### Pressure needed to reach a target lattice parameter a in CdPbAs2 (P-4m2)

For CdPbAs2 (P-4m2), the question is which pressure gives a lattice parameter a of 4.386 Å, within 0.010 Å. Calculations with PBE, run in VASP, are used to answer it. The data set covers the settings 0, 2, 4 and 8 GPa and no others.

At 4 GPa, the starting point, the result is 4.357 Å. The value so far is too low. Since pressure usually shortens the lattice parameters, the next setting to try is 0 GPa, which gives 4.467 Å. With the target bracketed by the runs at 0 GPa and 4 GPa, the next setting is 2 GPa, between them. This gives 4.407 Å. Between 2 GPa and 4 GPa, two adjacent settings, the computed value passes 4.386 Å, but neither result is within the tolerance. 2 GPa is the closer one, with 4.407 Å. Interpolating linearly, the target would be reached at about 2.8 GPa.